The question was at which biaxial strain in the (001) plane the mean nearest-neighbour distance of WSeS (Cm) reaches 2.4349 Å, within 0.0010 Å. It was answered by calculations with PET-OMAD-S+D3(BJ) in UPET. The answer has to be looked for among -2, -1, 0, +1 and +2 %, since runs are possible at these settings only.

The first run, at 0 %, gave 2.4277 Å. The run so far gave a value that is too low, and stretching a crystal usually moves its atoms apart. This points towards +1 %, which was run next and gave 2.4343 Å. The target of 2.4349 Å is met within the tolerance, so no further runs were needed.